The task: find the strain along [010] under uniaxial stress at which CoNi2PtSi4 (Pm) has a transverse strain of 0.76 %, to within 0.07 %. Each run is a PET-OMAD-S calculation in UPET 0.3.1. Keep in mind that runs can be done at -1.6, -0.8, +0.8 and +1.6 % and nowhere in between.

Start with +1.6 %: the result is −0.71 %. So far the result is too low. We know that a crystal that is stretched in one direction usually shrinks across it, so we move to +0.8 % and get −0.36 %. A straight line through the last two runs reaches the target at about −1.76 %. The nearest available setting is −1.6 %, which gives 0.74 %. That is close enough to 0.76 %, so we stop.